The task is to find, among 13 crystals that contain arsenic, a crystal whose estimated Vickers hardness is 3.41 GPa to within 0.30 GPa. Each candidate is calculated separately using SevenNet with SevenNet-l3i5+D3(BJ).

Here are the known values of the volume per atom for the candidates, taken from earlier calculations.

| candidate | structure | volume per atom (Å³) |
|---|---|---|
| Al5Ga2InSb4As4 | P1 | 26.86 |
| Ga5SbAs2P2 | Imm2 | 22.71 |
| Ga2InAs3 | P6_3mc | 24.81 |
| BAs | zinc blende | 13.59 |
| In3As2P | C2 | 27.58 |
| Al4As3P | P3m1 | 22.02 |
| AlAs | wurtzite | 22.76 |
| Al4SbAs2P | Amm2 | 23.69 |
| B5SbAs2P2 | Imm2 | 13.39 |
| Al5GaIn2Sb4As4 | P1 | 27.49 |
| AlIn2As3 | P3m1 | 26.64 |
| Ga3In2SbAs4 | R3m | 26.35 |
| Ga2AsP | P-4m2 | 21.38 |

Earlier results for crystals that contain arsenic show that those with a larger volume per atom mostly have a lower estimated Vickers hardness, and I used this to guide my choice. Starting with Al5GaIn2Sb4As4, I get 2.08 GPa for the estimated Vickers hardness. The value is below the target. I therefore chose Ga2InAs3, with its smaller volume per atom of 24.81 Å³, and got 3.75 GPa. From a linear estimate over the last two runs, the volume per atom should be about 25.36 Å³. The closest remaining candidate is Ga3In2SbAs4 at 26.35 Å³, which gives 3.30 GPa. With this result, I have found the crystal I was looking for, after three runs.